**Solving for the strain along [1-100] under uniaxial stress at which Ti7CN6 (R-3m) reaches a target mean nearest-neighbour distance**

Task: find the strain along [1-100] under uniaxial stress that brings the mean nearest-neighbour distance of Ti7CN6 (R-3m) to 2.1102 Å. The result may deviate by 0.0010 Å. We compute with PET-MAD-S 1.6 in UPET. We can run the calculation at -3.6, -2.4, -1.2 and 0 %, and at no other setting.

The first run is at 0 %. It gives 2.1205 Å.

The value so far is too high. We know that stretching a crystal usually moves its atoms apart. The next setting is therefore -2.4 %. It gives 2.1003 Å.

A linear estimate puts the target at about -1.2 %. The closest setting we can use is -1.2 %. This yields 2.1102 Å.

The result is close enough to 2.1102 Å. No further run is needed.